Which of 10 crystals that contain tin has a bulk modulus of 142.9 GPa, within 4.0 GPa? The bulk modulus is calculated with PET-OMat-S in UPET 0.3.1, one candidate at a time. The table below lists the volume per atom of every candidate, taken from earlier calculations.

```
candidate     structure  volume per atom (Å³)
Sn2TeS           P4/mmm                29.294
Ni2AuSn            Cmcm                14.852
Ge7Sn3             Imm2                27.477
ZnCu2SnTe3S          P1                26.918
Si4Ge3SnPbC3         Cm                17.766
ZrSi5SnC5            P3                12.672
Ge9Sn              Imm2                25.139
PtSn3Se7S            Cm                26.743
Co5AuSn6          P-3m1                18.235
VSn3S8             R-3m                23.371
```

Earlier results for crystals that contain tin show that those with a larger volume per atom mostly have a lower bulk modulus. This guides the choice. For the first candidate, Sn2TeS, the calculation gives 46.0 GPa. Too low. A smaller volume per atom should help, so the next candidate is Si4Ge3SnPbC3, with a volume per atom of 17.766 Å³. It gives 87.3 GPa. To bring the value up, we pick a crystal whose volume per atom is smaller: ZrSi5SnC5, at 12.672 Å³. The result is 156.2 GPa. From a straight line through the two latest results, we expect the target near a volume per atom of 13.655 Å³. The nearest remaining candidate is Ni2AuSn, with 14.852 Å³, which gives 143.8 GPa. This crystal meets the target of 142.9 GPa within the tolerance, so it is the one we wanted.